Which of 11 crystals that contain lead has a volume per atom of 22.55 Å³, within 1.00 Å³? We calculated the volume per atom for one candidate at a time with PBE in VASP 6.6.1.

The candidates with their known mean atomic mass:

| candidate | mean atomic mass (u) |
|---|---|
| PbSe (rock salt) | 143.09 |
| PbF2 (P-3m1) | 81.73 |
| Ba3Pb2 (Pm-3m) | 165.28 |
| CsMo4Pb (F-43m) | 120.65 |
| PbO (rock salt) | 111.60 |
| PbHBrO (Pnma) | 76.03 |
| Pb2F (I4/mmm) | 144.47 |
| Pb4TeSe3 (P1) | 149.16 |
| Fe2PbO (P4/mmm) | 83.72 |
| Pb3Se (ReO3 type) | 175.14 |
| TiPb2 (P6/mmm) | 154.09 |

For crystals that contain lead, earlier results show that a higher mean atomic mass mostly goes with a larger volume per atom. The choice of candidate follows this. For PbHBrO, the first candidate, the volume per atom is 19.81 Å³. Too low. A higher mean atomic mass should help, so PbF2 (81.73 u) comes next, giving 23.19 Å³. This meets the target of 22.55 Å³, so it is the crystal in question.